Matching a target band gap within a set of crystals that contain magnesium

The question addressed is which of 13 crystals that contain magnesium reaches a band gap of 3.0 eV, within 0.2 eV. The band gap is obtained candidate by candidate from GLLB-SC calculations in GPAW. The crystal structures used in these calculations had previously been relaxed with PBE.

For all candidates, the mean atomic mass is available in advance, as shown below.

```json
[
  {"candidate": "MgSeO4 (Cmcm)", "mean atomic mass (u)": 27.88},
  {"candidate": "MgGeN2 (Pna2_1)", "mean atomic mass (u)": 31.24},
  {"candidate": "MgZn2CdTe4 (Pmm2)", "mean atomic mass (u)": 97.23},
  {"candidate": "Mg2Zn2SeS3 (P3m1)", "mean atomic mass (u)": 44.32},
  {"candidate": "MgPb2SeS2 (Imm2)", "mean atomic mass (u)": 96.97},
  {"candidate": "MgTiO3 (R-3)", "mean atomic mass (u)": 24.03},
  {"candidate": "MgZn2CdSe4 (P-42m)", "mean atomic mass (u)": 72.92},
  {"candidate": "Mg3SnPb2Se6 (C2/m)", "mean atomic mass (u)": 89.99},
  {"candidate": "MgHfAs2 (I-42d)", "mean atomic mass (u)": 88.16},
  {"candidate": "MgZnO2 (R3m)", "mean atomic mass (u)": 30.42},
  {"candidate": "MgZn2CdTe4 (Pm)", "mean atomic mass (u)": 97.23},
  {"candidate": "Mg3CdTe4 (P-43m)", "mean atomic mass (u)": 86.97},
  {"candidate": "Mg3Te2Se (P6_3mc)", "mean atomic mass (u)": 67.85}
]
```

Earlier results for crystals that contain magnesium show that those with a higher mean atomic mass mostly have a smaller band gap. This guides the choice of candidates.

1. The first candidate is MgTiO3, with a calculated band gap of 5.9 eV.
2. The value is above the target. A higher mean atomic mass is therefore sought, and Mg3CdTe4 (86.97 u) is calculated next, giving 3.1 eV.

The search among the crystals is therefore complete, with this crystal meeting the target of 3.0 eV.